Question: which of 13 films that contain oxygen reaches an ionisation energy of 6.812 eV, within 0.100 eV? I answer it one calculation at a time, with HSE06 in the unnamed code. All structures had been relaxed with PBEsol first. I start from the band gaps calculated earlier for each candidate.

| candidate | crystal structure | film | band gap (eV) |
|---|---|---|---|
| Zr2Ge4SeO11(10-11) | – | 12 Å, Se at the surface | 3.5 |
| La2MgHfSO5(11-20) | – | 11 Å, S at the surface | 4.2 |
| Sr2SeO3(100) | – | 10 Å, Se at the surface | 2.7 |
| La5Bi5Se2O18(001) | – | 10 Å, Se at the surface | 0.9 |
| LiGeBO4(100) | I-4 | 9.0 Å | 5.2 |
| Sr2SO3(100) | – | 10 Å, S at the surface | 3.2 |
| ZrTiO4(001) | P2/c | 5.1 Å | 4.2 |
| Li2ScInO4(100) | I-4m2 | 4.2 Å | 3.8 |
| La5Bi5S2O18(001) | – | 10 Å, S at the surface | 1.2 |
| GdNbO4(001) | I4_1/a | 11.0 Å | 5.3 |
| TaCrO4(100) | Pmn2_1 | 9.1 Å | 2.8 |
| MgZnO2(010) | C2/m | 7.5 Å | 2.4 |
| Ba2CuP2S2O6(001) | – | 13 Å, S at the surface | 1.3 |

My choice follows earlier results for films that contain oxygen, in which the ionisation energy is mostly higher where the band gap is larger.

MgZnO2(010) comes first. It gives 5.567 eV.

Below target. The next choice is La2MgHfSO5(11-20), with a larger band gap of 4.2 eV, giving 7.708 eV.

Linear estimate: the target lies near a band gap of 3.4 eV. The closest remaining candidate is Zr2Ge4SeO11(10-11) (3.5 eV), which gives 6.818 eV.

This is the crystal I was looking for.